The aim is a density of 4.82 g/cm³ for Cs2Pb2I3Br3 (Cmmm), within 0.01 g/cm³, and the biaxial strain in the (010) plane needed for it is determined by calculation (PBEsol, SIESTA 5.4.2). For this question, results can be obtained at -0.75, 0, +0.75 and +1.5 % only.

A first run was made at 0 %, giving 4.76 g/cm³. With the value so far being too low, the search is moved towards -0.75 %, because stretching a crystal usually lowers its density. This run gives 4.82 g/cm³. As the target is reached within the tolerance, the search is stopped. Two runs were made in all.